Crystals of space group P422 with a given mean nearest-neighbour distance

Which of 11 crystals of space group P422 has a mean nearest-neighbour distance of 1.91 Å, within 0.04 Å? The mean nearest-neighbour distance is calculated with r2SCAN in VASP, one candidate at a time. The mean atomic mass is already known for each candidate:

| candidate | mean atomic mass (u) |
|---|---|
| Cr8B3C | 38.4 |
| Cr8BC3 | 38.6 |
| Nb8FeCoSi2 | 76.2 |
| Nb8Ni2SiSb | 84.2 |
| TaNbS8 | 53.0 |
| ZrHfTi2O8 | 41.1 |
| TaNbTe8 | 129.5 |
| Al8Co2NiPt | 49.0 |
| ZrHfSi2O8 | 37.8 |
| ZrHfV2O8 | 41.6 |
| KNa3In4Te8 | 99.3 |

The candidates are crystals of space group P422. Earlier results for crystals of space group P422 indicate that a higher mean atomic mass mostly comes with a larger mean nearest-neighbour distance, and this guides which candidate is tried.

1. First candidate: TaNbTe8, giving 2.89 Å.
2. The result exceeds the target. Next is TaNbS8, whose mean atomic mass is lower at 53.0 u, and it gives 2.25 Å.
3. The next candidate, ZrHfSi2O8, has a lower mean atomic mass of 37.8 u and gives 1.75 Å.
4. A straight line through the last two results puts the target at a mean atomic mass of about 42.7 u. ZrHfV2O8 comes nearest among those left (41.6 u) and gives 1.89 Å.

With this result the crystal meets the target of 1.91 Å, after four runs in all.